**Pressure required for a target mean nearest-neighbour distance in TiPt3Se7S (Pm)**

Calculations with r2SCAN+D3(BJ) in VASP were used to find the pressure at which the mean nearest-neighbour distance of TiPt3Se7S (Pm) came to 2.461 Å, to within 0.001 Å. Runs were available for 0, 1, 2, 3 and 4 GPa, and only for these.

The search began at 0 GPa, which gave 2.467 Å. The result up to this point was too high, and pressure usually brings the atoms closer together. The search accordingly moved to 1 GPa, where the value was 2.464 Å. A straight line through the last two runs reached the target at about 2.0 GPa. The nearest available setting was 2 GPa, which gave 2.461 Å. This lay close enough to 2.461 Å, and the search was ended after three runs.